For CuSn (NiAs type), we search for the pressure at which the mean nearest-neighbour distance equals 2.5910 Å within 0.0020 Å. All runs use vdW-DF-cx in SIESTA. The set of possible settings consists of 0, 2, 4 and 6 GPa and nothing in between.

The search begins at 4 GPa, which gives 2.5752 Å. The current result is too low. We use the fact that pressure usually brings the atoms closer together and choose 0 GPa as the next setting. This run gives 2.6089 Å.

A linear estimate puts the target at about 2.1 GPa. The closest available setting is 2 GPa, which yields 2.5910 Å. That is close enough to the target 2.5910 Å, and the search ends. It takes three runs in total.